The task is to find the share of In replaced by Al at which GaIn3AsN3 (Amm2) has a lattice parameter a of 3.639 Å, within 0.020 Å. Calculations with PBEsol, run in VASP, provide the answer. The available runs cover 0, 16.7, 66.7, 83.3 and 100 % and nothing in between.

The first run, at 16.7 %, gives 3.587 Å. The result lies below the target, and one run cannot tell whether to raise or lower the setting. A second run at 0 % probes this and gives 3.644 Å. With the target reached within the tolerance, no further runs are needed. In total the search took two runs. By interpolation between the runs, the setting for exactly 3.639 Å is roughly 1.5 %.